The question is simple to state: what biaxial strain in the (0001) plane gives ScGaO3 (R32) an in-plane stress of 8.9 GPa, to within 1.0 GPa? Calculations with r2SCAN in the unnamed code provide the answer. The settings at which I am able to carry out runs are -2.4, -1.2, +1.2 and +2.4 %.

A run at +1.2 % comes first, and it yields 4.7 GPa.

My result is too low at this point. Since more stretching needs more tensile stress, the next setting should be +2.4 %. It gives 9.2 GPa.

This is within the tolerance, so the search ends here.